The question is which of 9 crystals that contain tungsten has a minimum direct gap of 1.501 eV, within 0.030 eV. The minimum direct gap is calculated for one candidate at a time with MS2 in VASP. The crystal structures had been relaxed with rev-vdW-DF2 before these calculations. Here is the mean atomic mass of each candidate, known beforehand.

| candidate | structure | mean atomic mass (u) |
|---|---|---|
| WTe2 | P6_3/mmc | 146 |
| W2SeS3 | P2/m | 90 |
| W2Mo2Te5Se3 | P3m1 | 120 |
| WMoS4 | P-6m2 | 68 |
| WMoTe3Se | P3m1 | 124 |
| WMoSeS3 | P3m1 | 76 |
| WMoTe3S | Pmc2_1 | 116 |
| WMoSe4 | P-6m2 | 99 |
| WMoTe4 | P-6m2 | 132 |

For crystals that contain tungsten, earlier results suggest that a higher mean atomic mass mostly goes with a smaller minimum direct gap, and the choice of candidates follows this. I start with W2Mo2Te5Se3, which gives 0.804 eV. That is too low, so the next candidate should have a lower mean atomic mass: WMoS4, with 68 u. It gives 1.510 eV. That matches the target of 1.501 eV, and the search stops after two runs.